Ba2HfTiO6 (P4/mmm): finding the right strain along [110] under uniaxial stress for a target band gap

At which strain along [110] under uniaxial stress does the band gap of Ba2HfTiO6 (P4/mmm) come to 2.20 eV, give or take 0.01 eV? We answer this with PBEsol runs in VASP 6.6.1. The available settings are limited to 0, +0.8, +1.6 and +2.4 %, and the answer must be sought among these.

We started at 0 % and got 2.29 eV.

Since the first run already used an extreme setting and its value was too high, the search can only move one way. +1.6 % is next and gives 2.20 eV.

Close enough to 2.20 eV, so we're done.